### Finding the biaxial strain in the (001) plane that gives SnO2 (P4_2/mnm) a target volume per atom

At which biaxial strain in the (001) plane does the volume per atom of SnO2 (P4_2/mnm) come to 11.81 Å³, within 0.03 Å³? Calculations with rigid-ion Morse in LAMMPS 22 Jul 2025 answer this. The data set covers -1, 0, +1 and +2 % and no intermediate settings.

Starting at 0 % gives a value of 11.97 Å³. The value so far is too high. Since stretching a crystal usually gives it more volume, the next run uses -1 %, which gives 11.80 Å³. Since this lies within the tolerance of the target, no further runs are needed. For exactly 11.81 Å³, interpolation between the runs gives a setting of about -0.94 %.